To find out at which strain along [100] under uniaxial stress the volume per atom of TiNb3Ru4 (Cmmm) equals 15.64 Å³ to within 0.01 Å³, a series of PBE calculations was run in Quantum ESPRESSO 7.5. Only the settings -2, -1, 0, +1 and +2 % were available for the runs.

A first run was made at 0 % and gave 15.56 Å³.

Physics gives a clear hint here: stretching a crystal usually gives it more volume. With the value too low, the next setting to try was +1 %, and it produced 15.61 Å³.

A linear estimate from the last two runs puts the target near +1.6 %, so I chose the nearest available setting, +2 %, where the result is 15.66 Å³.

Neither +1 % nor +2 % meets the tolerance, although the target of 15.64 Å³ lies between their results and the two settings are neighbours. The closest result is 15.66 Å³, from +2 %. Drawing a straight line between both results gives about +1.6 % for the target.